Which biaxial strain in the (010) plane gives ZrTaMn (Imma) a volume per atom of 17.19 Å³, within 0.03 Å³? Runs with PBE in VASP settle it. Runs can be done only at -3, -2, -1 and 0 %.

At 0 %, the first result is 17.36 Å³. The value so far is too high. Since stretching a crystal usually gives it more volume, the next setting is −2 %, which gives 16.99 Å³. From a straight line through the last two points, the target lies at about −0.9 %. At −1 %, the nearest available setting, the run gives 17.17 Å³. The result is close enough to 17.19 Å³, and the search ends here.